The question considered here is which of 12 crystals of space group P3m1 that contain platinum has a mean nearest-neighbour distance of 2.34 Å, within 0.01 Å. The mean nearest-neighbour distance is calculated for one candidate at a time with PBEsol in VASP. Known in advance for all candidates is the mean atomic mass, as listed here:

```
candidate	mean atomic mass (u)
Pt5Rh2Ru7	135
CoPt2W2Si4	103
CoPtRuSi6	58
Co3NiPt	86
Fe3Ni2Pt	80
FeCo3Pt2	104
Al6CoPt3	81
Al5NiCuPt2	72
Al3NiPt4	115
Co5Ni4Pt	72
Fe2PdPt	103
Pd3Pt2Si3Ge2	94
```

Earlier results for crystals of space group P3m1 that contain platinum show that those with a higher mean atomic mass mostly have a larger mean nearest-neighbour distance. This guides the choice of candidates.

1. The first candidate is Al5NiCuPt2, for which the mean nearest-neighbour distance comes out as 2.46 Å.
2. Being too high, this result points to a crystal with a lower mean atomic mass. The choice falls on CoPtRuSi6 (58 u), which yields 2.34 Å.

The search thus ends with this crystal, whose value matches the target of 2.34 Å within the tolerance.